RbBr (rock salt): finding the biaxial strain in the (110) plane that gives the wanted band gap

Target: a band gap of 4.123 eV for RbBr (rock salt), within 0.008 eV. To get there, the biaxial strain in the (110) plane is changed and each run is calculated in VASP with PBE. The available settings are -1.5, 0, +1.5 and +3 %, and no others can be run.

Run 1, at 0 %, yields 4.188 eV. Too high so far, and one run does not show which way to go. A second run at -1.5 % gives 4.211 eV.

Straight-line estimate: +4.2 %. The run at +3 %, nearest to it, yields 4.046 eV. A straight line through the last two runs reaches the target at about +0.9 %. The nearest available setting is +1.5 %, which gives 4.119 eV. Close enough to 4.123 eV. Stopped after four runs.